Target: a mean nearest-neighbour distance of 2.5958 Å ± 0.0300 Å, sought among 13 crystals of space group R32. Each candidate is a separate PBE calculation in VASP.

The table below gives the known mean atomic mass for every candidate.

| candidate | mean atomic mass (u) |
|---|---|
| Ca2Au3Sb3O8 | 72.8 |
| LuYAl2O6 | 41.4 |
| Zr3Mo3Bi2 | 122.4 |
| LaSc2FeO6 | 38.1 |
| Ag5Bi | 124.7 |
| Zr3O | 72.4 |
| SrTiAl2O6 | 28.5 |
| RbZn2BO3F2 | 34.8 |
| HfAl2PbO6 | 53.6 |
| LaYGa2O6 | 46.3 |
| Mn2FeTe3 | 91.4 |
| ZrHf2S3 | 90.7 |
| Li5As | 18.3 |

Among crystals of space group R32, a higher mean atomic mass has mostly gone with a larger mean nearest-neighbour distance in earlier results. The search used this as a guide. A first calculation for HfAl2PbO6 returns 1.9877 Å. The value is below the target, so Zr3Mo3Bi2 is chosen for its higher mean atomic mass of 122.4 u. Its result is 2.7859 Å. Too high. Moving to a lower mean atomic mass, the search takes Mn2FeTe3, at 91.4 u, which returns 2.7083 Å. The value is above the target, so Ca2Au3Sb3O8 is chosen for its lower mean atomic mass of 72.8 u. Its result is 2.2327 Å. Taking the last two results as points on a straight line places the target at a mean atomic mass near 87.0 u. With 90.7 u, ZrHf2S3 is the nearest remaining candidate. It gives 2.6141 Å. This crystal meets the target within the tolerance, and the search finished after five runs.